Goal of this workflow: among 13 crystals that contain magnesium, find one whose Young's modulus is within 7 GPa of 213 GPa. The candidates are calculated one at a time in LAMMPS 22 Jul 2025 at the rigid-ion Morse level.

Here is the volume per atom for each candidate, as found in earlier calculations.

```
candidate       structure  volume per atom (Å³)
Mg4Zn3O7             Imm2                   9.3
Mg3ZnSi4O12            C2                  11.1
MgZn4O5               R3m                  11.7
Mg4ZnO5              Immm                   9.4
Mg2SiSnO6              Cc                  11.0
Mg3Zn4O7             Imm2                  11.9
Mg2ZrTiO6          P4/mmm                  12.7
MgNi3O4             Pm-3m                   9.3
MgSiO3                R32                   9.1
Mg2Zn2Ge3SnO12         R3                  10.2
Mg3ZnO4              R-3m                   9.4
Mg3ZnGe2O8          P-3m1                  11.3
MgAl4CoO8           F-43m                   9.4
```

Previous results for crystals that contain magnesium show Young's modulus mostly decreasing as volume per atom increases, so the candidates are chosen with that in mind. Our first calculation is for Mg3ZnGe2O8, with a result of 98 GPa. We need to go up, so we try MgNi3O4, whose volume per atom of 9.3 Å³ is smaller. The calculation gives 280 GPa. Going by a straight line through the last two points, the target should sit at a volume per atom of about 10.0 Å³. The best match still available is Mg2Zn2Ge3SnO12, with 10.2 Å³. Its result is 207 GPa. Since the value is within the tolerance, this is the crystal the search was meant to find.